Exercise: at which biaxial strain in the (0001) plane does the band gap of ScAl3O6 (R3) reach 5.226 eV, within 0.004 eV? We answer this with calculations using LDA in SIESTA. Only the following settings can be computed: -1.5, -1, -0.5 and 0 %.

We start at −0.5 %. The result is 5.188 eV. Too low. With one point we cannot tell which way to move. So we try −1 %. The result is 5.216 eV. The value moved toward the target but did not reach it. So we continue to −1.5 %. It gives 5.237 eV. The answer is that no available setting works. The target 5.226 eV lies between the results of the neighbours −1.5 % and −1 %, and both are outside the tolerance. The closest is −1 %, giving 5.216 eV. A straight line through the two results reaches the target near −1.24 %.

For reference, the runs are listed below in the order in which they were made.

| strain (%) | band gap (eV) |
|---|---|
| −0.5 | 5.188 |
| −1 | 5.216 |
| −1.5 | 5.237 |